We search 15 crystals of space group I4mm for one whose density equals 11.137 g/cm³ within 0.300 g/cm³. Each candidate in turn gets a calculation with PET-OMat-S in UPET. The known mean atomic mass of all candidates appears in the following table.

| candidate | mean atomic mass (u) |
|---|---|
| SrAuSi3 | 74 |
| Cu2Au2SnSb | 127 |
| YInBN3 | 43 |
| Mg2SnSe2S | 60 |
| AlCoCu | 50 |
| SnPb2Se2S | 121 |
| YSc3In3N7 | 48 |
| NaYVO4 | 32 |
| ZrHfGa6 | 86 |
| WSnSe5 | 100 |
| NiIrRu | 117 |
| Mn2Fe2Co | 56 |
| LaAl3Au | 83 |
| YVAl6 | 38 |
| EuNiGe3 | 86 |

Earlier results for crystals of space group I4mm guide the search. In these crystals, the density is mostly higher when the mean atomic mass is higher.

A first calculation for SnPb2Se2S yields 7.011 g/cm³. A higher mean atomic mass should raise the value, so we try Cu2Au2SnSb (127 u) and find 11.149 g/cm³. This crystal is therefore the one the search looks for.